At which biaxial strain in the (0001) plane does the strain normal to the plane of Nb2C (CdI2 type) reach 0.57 %, within 0.05 %? This is answered here by calculations with r2SCAN in the unnamed plane-wave code. For reference, the available settings are -1, -0.5, +0.5 and +1 %, and no others.

We begin at +0.5 %, which gives -0.27 %.

The current value is too low. From physics, a crystal that is stretched in a plane usually gets thinner across it, so the search steps to -1 %. This gives 0.56 %. This lies within the tolerance, so the search ends after two runs.